The 12 crystals that contain copper are searched for a transverse speed of sound of 2.29 km/s, within 0.08 km/s, by calculating one candidate at a time with PBEsol in SIESTA. Values of volume per atom for the candidates, taken from earlier calculations:

| candidate | volume per atom (Å³) |
|---|---|
| Cu4IBr3 (P-43m) | 23.65 |
| GaTlCu2S4 (I-42m) | 20.23 |
| AlCdCuHgSe4 (I-4) | 24.61 |
| Ga2CuAgSe4 (I-4) | 23.71 |
| ZnInCdCuS4 (I-4) | 21.57 |
| Zn2NiCuS8 (P-1) | 15.77 |
| Al2Cu (antifluorite) | 15.93 |
| CuSnPF (P4/mmm) | 17.09 |
| Al2Cu (I4/mmm) | 14.26 |
| TiCoCu2 (Pmmm) | 11.82 |
| Al3CuP2Se2 (P-4m2) | 21.29 |
| SrCuO2 (P4/mmm) | 13.08 |

For crystals that contain copper, earlier results link a larger volume per atom mostly to a lower transverse speed of sound. The search uses this to choose candidates. Starting with Al2Cu (antifluorite) gives 3.78 km/s. Since the value is too high, the search moves to a larger volume per atom: AlCdCuHgSe4 (24.61 Å³), giving 1.62 km/s. By a straight line through the last two results, the target lies at a volume per atom of about 21.92 Å³. ZnInCdCuS4 (21.57 Å³) is nearest and yields 2.27 km/s. The value falls inside the tolerance, so the search stops with this crystal.